Reaching a target volume per atom in CdHgTeS (P3m1) by varying the strain along [0001] under uniaxial stress

Which strain along [0001] under uniaxial stress gives CdHgTeS (P3m1) a volume per atom of 30.11 Å³, within 0.01 Å³? We find out by calculation with PBE+D3(BJ) in the unnamed code. Only the settings -0.5, 0, +0.5 and +1 % are open to us.

We begin at 0 %. The result is 30.07 Å³. At this point the value is too low. A known fact helps here: stretching a crystal usually gives it more volume. It points the search toward +1 %. The value for +1 % is 30.17 Å³. Fitting a straight line to the last two runs gives about +0.40 %. So the next run is at +0.5 %. It gives 30.12 Å³. The target was 30.11 Å³. This result lies within the tolerance, so we stop after three runs.

For reference, the next table gathers all of these runs in the order in which they were done.

| strain (%) | volume per atom (Å³) |
|---|---|
| 0 | 30.07 |
| 1 | 30.17 |
| 0.5 | 30.12 |